Candidate by candidate, PBEsol calculations in GPAW test 10 films that contain antimony for an ionisation energy within 0.1 eV of 4.4 eV. Earlier work has calculated the mean nearest-neighbour distance for all candidates. The table lists them.

| candidate | crystal structure | film | mean nearest-neighbour distance (Å) |
|---|---|---|---|
| Ga4SbAs3(010) | Cm | 10.2 Å | 2.469 |
| In3SbAs2(100) | I-4m2 | 8.8 Å | 2.655 |
| Ga4InSb2As3(010) | Cm | 8.4 Å | 2.509 |
| GaIn3Sb2As2(010) | Cm | 4.4 Å | 2.566 |
| Sr4BiSb(100) | I4mm | 5.0 Å | 3.280 |
| Na3Sb(0001) | P6_3/mmc | 14.2 Å | 3.089 |
| Al2SbAs(11-20) | P3m1 | 12.5 Å | 2.499 |
| BiSb(11-20) | R3m | 8.9 Å | 2.978 |
| GaSb(110) | zinc blende | 17.3 Å | 2.639 |
| In4SbPN2(100) | – | 8 Å, Sb at the surface | 2.236 |

The search draws on a trend in earlier results for films that contain antimony. Those with a larger mean nearest-neighbour distance mostly show a lower ionisation energy.

First up is In4SbPN2(100), yielding 5.1 eV.

Since the value lies above the target, we choose Ga4SbAs3(010) for its larger mean nearest-neighbour distance, 2.469 Å. Its result is 5.0 eV.

Too high. We turn to In3SbAs2(100), whose mean nearest-neighbour distance is larger at 2.655 Å, and obtain 4.7 eV.

To bring the value down, we try BiSb(11-20), with a mean nearest-neighbour distance of 2.978 Å, which is larger. It returns 4.4 eV.

This crystal fits the target, and the search finishes after four runs.